Matching a required minimum direct gap within crystals of space group Pc

For 10 crystals of space group Pc I look for a minimum direct gap of 4.8 eV, allowing 0.2 eV. The minimum direct gap is calculated in VASP with r2SCAN, one candidate after another. The structures used here had been relaxed beforehand with PBEsol, not with the method of the calculations themselves. The table below gives the known mean atomic mass of all candidates.

| candidate | mean atomic mass (u) |
|---|---|
| BeAg2SiO4 | 39.6 |
| BaHg2Si2Te7 | 124.0 |
| BaHg2Si2Se7 | 95.6 |
| Li2BeSiO4 | 14.4 |
| AlGaCu2O4 | 36.0 |
| Na2AlGaO4 | 25.8 |
| BaHg2Si2S7 | 68.3 |
| MgZnO2 | 30.4 |
| Li2AlGaO4 | 21.8 |
| Sc3InO6 | 34.6 |

The choice is guided by a trend seen earlier for crystals of space group Pc. Where the mean atomic mass is higher, the minimum direct gap is mostly smaller. The first candidate is MgZnO2, and its minimum direct gap comes out as 2.5 eV. Since the result lies below the target, I choose a candidate with a lower mean atomic mass. It is Li2BeSiO4 (14.4 u), and the result is 7.1 eV. A linear estimate from the last two results places the target near a mean atomic mass of 22.4 u. The closest remaining candidate is Li2AlGaO4 (21.8 u). It gives 4.8 eV. With this result the crystal matches the target, and I stop.